**Finding the pressure at which In (I4/mmm) reaches a target c-axis Drude plasma energy**

The aim is the pressure that brings the c-axis Drude plasma energy of In (I4/mmm) to 10.656 eV, within 0.010 eV. Calculations with PBEsol in the unnamed plane-wave code answer this. Computations were restricted to 0, 0.5, 1 and 2 GPa.

We start at 0 GPa, which gives 10.368 eV. The value from the first run, made at an extreme setting, is below the target. The search therefore moves to the settings on one side, starting with 0.5 GPa, which gives 10.447 eV. A straight line through the last two runs reaches the target at about 1.82 GPa. The nearest available setting, 2 GPa, gives 10.655 eV. The result matches the target of 10.656 eV within tolerance, and no further runs are needed.